## The strain along [1-100] under uniaxial stress needed for a set Fermi velocity of CuIr (WC type)

Which strain along [1-100] under uniaxial stress brings the Fermi velocity of CuIr (WC type) to 3.059 ×10⁵ m/s within 0.006 ×10⁵ m/s? PBEsol runs in Quantum ESPRESSO decide it. Choice of setting is restricted to -2.25, -1.5, -0.75 and 0 %.

First run at -2.25 %: 3.107 ×10⁵ m/s. Value too high at the extreme setting of the first run. That leaves settings on one side only. Next: -0.75 %, giving 3.024 ×10⁵ m/s. A straight line through the last two results points to about -1.38 %. -1.5 % is the nearest setting and gives 3.063 ×10⁵ m/s. The target of 3.059 ×10⁵ m/s is met within tolerance, so the search stops here.

Each run made so far appears below, in the order it was made.

```
strain (%)  mean Fermi velocity (×10⁵ m/s)
-2.25                                3.107
-0.75                                3.024
-1.5                                 3.063
```